## Searching films with (10-10) faces for a chosen ionisation energy

Our goal is an ionisation energy of 9.3 eV, within 0.1 eV, among 14 films with (10-10) faces. We compute the ionisation energy of one candidate after another with r2SCAN in GPAW. PBEsol supplies the relaxed structures on which these calculations rest. The table lists the band gap of every candidate, taken from earlier calculations.

| candidate | crystal structure | film | band gap (eV) |
|---|---|---|---|
| CdSe(10-10) | – | 11 Å, Se at the surface | 1.559 |
| Li2HfF6(10-10) | P-31m | 17.2 Å | 8.360 |
| GaN(10-10) | wurtzite | 11.0 Å | 2.120 |
| Sn(10-10) | P6_3/mmc | 8.0 Å, H-capped | 0.945 |
| ZnS(10-10) | wurtzite | 13.1 Å | 2.838 |
| BP(10-10) | wurtzite | 5.5 Å | 1.126 |
| Zn2TeSe(10-10) | – | 7 Å, Se at the surface | 2.410 |
| SiC(10-10) | P6_3mc | 10.7 Å, H-capped | 2.991 |
| AlN(10-10) | wurtzite | 16.2 Å | 3.288 |
| Li3N(10-10) | P6/mmm | 12.5 Å | 1.186 |
| ZnTe(10-10) | – | 7 Å, Te at the surface | 2.250 |
| Sr2MgH5I(10-10) | – | 9 Å, I at the surface | 2.595 |
| AlGaCu2O4(10-10) | P-3m1 | 10.1 Å | 1.223 |
| AlP(10-10) | wurtzite | 13.4 Å | 2.081 |

The choice follows a trend seen in earlier results for films with (10-10) faces. Those with a larger band gap mostly have a higher ionisation energy.

1. Our first choice, GaN(10-10), yields 6.0 eV.
2. That is too low, so we turn to a crystal with a larger band gap: AlN(10-10), with 3.288 eV. It gives 5.9 eV.
3. AlN(10-10) goes the wrong way. The rule of thumb fails here, and other factors besides the band gap matter. We need a higher value, so we choose Li2HfF6(10-10), with a larger band gap of 8.360 eV. Its result is 9.3 eV.

After three runs, Li2HfF6(10-10) reaches 9.3 eV and meets the target.